**Matching a target longitudinal speed of sound within crystals that contain europium**

A crystal is sought among 12 crystals that contain europium whose longitudinal speed of sound lies within 0.070 km/s of 5.004 km/s. The candidates are calculated in turn with MACE-MPA-0, run in MACE. For all candidates the mean atomic mass is known in advance:

```
candidate	structure	mean atomic mass (u)
EuZrSO2	P4/mmm	61.45
EuHfSO2	P4/mmm	78.90
EuS	rock salt	92.01
EuSnSO2	P4/mmm	66.95
Eu3CoO4	Pm-3m	72.35
Eu3Zn6As4P2	C2/m	80.65
Eu2TeO	R-3m	111.88
EuPdSb	P6_3/mmc	126.71
EuTiSO2	P4/mmm	52.78
Eu3LuCd2Hg2	P-4m2	157.11
LaEuO3	P3m1	67.77
Eu3CdO4	Pm-3m	79.04
```

For crystals that contain europium, earlier results suggest that a higher mean atomic mass usually comes with a lower longitudinal speed of sound, so the choice follows that trend. We start with Eu3CdO4, which gives 4.533 km/s. A candidate with a lower mean atomic mass should bring the value up. The next one is EuSnSO2, whose mean atomic mass is 66.95 u, and it gives 4.994 km/s. Its result lies within the tolerance, so this is the crystal that was looked for.